We want to know at which thickness of a film with (001) faces the work function of TiTa2C3 (Immm) reaches 4.244 eV, within 0.006 eV. We answer this with PBEsol calculations in Quantum ESPRESSO. Runs are available at 4.7, 9.3, 14 and 18.7 Å and at no other settings.

We begin at 18.7 Å and obtain 4.115 eV. With the starting setting at the edge of what is available and its result below the target, the search can only proceed in one direction. It moves to 9.3 Å, where the calculation returns 4.153 eV.

The result moved the right way but is still short of the target, so we go on to 4.7 Å, which gives 4.242 eV. This is within the tolerance, so the search is complete.